**Finding the strain along [111] under uniaxial stress that gives SiC (zinc blende) a chosen mean nearest-neighbour distance**

At which strain along [111] under uniaxial stress does the mean nearest-neighbour distance of SiC (zinc blende) reach 1.902 Å, within 0.001 Å? Calculations with PBE in Quantum ESPRESSO answer this. The choice is limited to -3, -1.5, 0, +1.5 and +3 %, since runs are possible only there.

A first run at 0 % yields 1.896 Å.
+3 % comes next and gives 1.902 Å. It was chosen because the value so far is too low and stretching a crystal usually moves its atoms apart.
This is within the tolerance, so the search ends after two runs.